One of 10 crystals that contain molybdenum is wanted whose Young's modulus is 121 GPa within 1 GPa. The Young's modulus comes from PET-OMAD-S+D3(BJ) runs in UPET 0.3.1, one crystal per run.

The candidates and their mean nearest-neighbour distances, as obtained in earlier calculations:

| candidate | mean nearest-neighbour distance (Å) |
|---|---|
| W2Mo2Te5SeS2 (Pm) | 2.55 |
| MoTeSe (Pmma) | 2.56 |
| WMoO4 (Cm) | 2.01 |
| WMoTe2S2 (Cm) | 2.49 |
| WMoTe2SeS (Pmn2_1) | 2.53 |
| WMoSe2S2 (Pm) | 2.42 |
| WMoTe2S2 (P-6m2) | 2.55 |
| W2Mo2TeSe6S (P3m1) | 2.50 |
| Mo4TeSe3S4 (P3m1) | 2.44 |
| W2Mo2SeS7 (Pm) | 2.39 |

In earlier results for crystals that contain molybdenum, mean nearest-neighbour distances and Young's moduli mostly move in opposite directions: a larger mean nearest-neighbour distance, a lower Young's modulus. The selection follows this trend. The first candidate is W2Mo2Te5SeS2, with a Young's modulus of 105 GPa. The value falls short of the target, so the next candidate has a smaller mean nearest-neighbour distance. W2Mo2SeS7, at 2.39 Å, gives 127 GPa. A straight line through the last two results gives a target mean nearest-neighbour distance of about 2.43 Å. Mo4TeSe3S4, at 2.44 Å, is the closest one left and yields 116 GPa. The linear estimate is a mean nearest-neighbour distance of about 2.42 Å. Of the remaining candidates, WMoSe2S2 comes closest with 2.42 Å, and it gives 122 GPa. The crystal fits the target 121 GPa. The search is finished.